To find which of 12 crystals that contain zirconium reaches a Debye temperature of 275.8 K within 10.0 K, calculations with MACE-MPA-0 in MACE are made candidate by candidate. Each candidate's mean atomic mass is known beforehand and appears in the table below.

| candidate | structure | mean atomic mass (u) |
|---|---|---|
| ZrHfCoP | P2_1/m | 89.9 |
| BaZrSi2 | Amm2 | 71.2 |
| ZrCrCN | Cm | 42.3 |
| Zr3HfNbN5 | Imm2 | 61.5 |
| ZrZn2Al | P4/mmm | 62.2 |
| ZrHf2Nb3N6 | P3m1 | 67.6 |
| Zr3Hf3O2 | P1 | 105.1 |
| ZrTiMoN3 | Pm | 46.2 |
| ZrHfTiGeO8 | P2 | 43.2 |
| YZr3 | Cu3Au type | 90.6 |
| Zr2TiNbO8 | Pmmm | 37.6 |
| ZrPtGe2 | Pmma | 107.9 |

For crystals that contain zirconium, earlier results indicate that the Debye temperature is mostly lower where the mean atomic mass is higher. The search uses this as a guide.

To begin with, ZrHfTiGeO8 is calculated and yields 411.4 K.

That is too high, so a crystal with a higher mean atomic mass comes next: BaZrSi2, whose mean atomic mass is 71.2 u. It gives 272.5 K.

Since this is within the tolerance of the target value, this crystal is the one that was looked for, found after two runs.